## Pressure required for a given lattice parameter a of TaN (rock salt)

For TaN (rock salt), the pressure is adjusted until the calculated lattice parameter a lies within 0.002 Å of 4.365 Å. All runs use OFR2 in VASP. Only the settings 0, 2.5, 5 and 7.5 GPa can be computed.

The search begins at 0 GPa, where the value obtained is 4.394 Å. The current result is too high, and pressure usually shortens the lattice parameters. The search therefore moves to 2.5 GPa. Result: 4.384 Å. Assuming a straight line through the last two results, the target lies near 7.3 GPa. The run is made at the closest available setting, 7.5 GPa, and gives 4.364 Å. The result lies within the tolerance, so the search ends here.